**Films that contain oxygen screened for a given electron affinity**

The aim was to find which of 13 films that contain oxygen had an electron affinity of 2.688 eV, within 0.200 eV. The electron affinity was calculated for one candidate at a time with LDA in CP2K. Relaxation of the structures had been done with r2SCAN, ahead of the calculations listed here.

The candidates, with their band gap from earlier calculations, were as follows.

| candidate | crystal structure | film | band gap (eV) |
|---|---|---|---|
| GaAgO2(11-20) | R-3m | 4.5 Å | 0.8 |
| CdHClO(11-20) | P6_3mc | 3.7 Å | 3.4 |
| ScOF(010) | P2_1/c | 7.7 Å | 2.9 |
| LaSO(110) | Cmce | 8.0 Å | 1.8 |
| BSbO4(110) | I4_1/amd | 8.9 Å | 1.4 |
| Ti2N2O(010) | Cc | 7.7 Å | 1.6 |
| LaVO4(110) | I4_1/amd | 10.5 Å | 2.8 |
| ZnO(110) | zinc blende | 9.7 Å | 1.1 |
| In2O3(010) | Pbcn | 5.5 Å | 0.6 |
| Al2O3(100) | C2/m | 11.5 Å | 4.4 |
| MgCd3O4(010) | Amm2 | 12.9 Å | 0.6 |
| La2ZnNiO6(11-20) | R-3 | 11.0 Å | 0.5 |
| V2Mn2O7(010) | C2/m | 12.8 Å | 0.4 |

For films that contain oxygen, a larger band gap had mostly gone with a smaller electron affinity in earlier results, and this was used to decide which candidate to try.

First, ZnO(110) was calculated: 5.159 eV. Being too high, the result pointed to a larger band gap. LaVO4(110) (2.8 eV) was calculated next and gave 4.594 eV. The result was too high. Next came Al2O3(100), with a larger band gap of 4.4 eV, which gave 2.749 eV. This was the crystal that was sought, and the search stopped after three runs.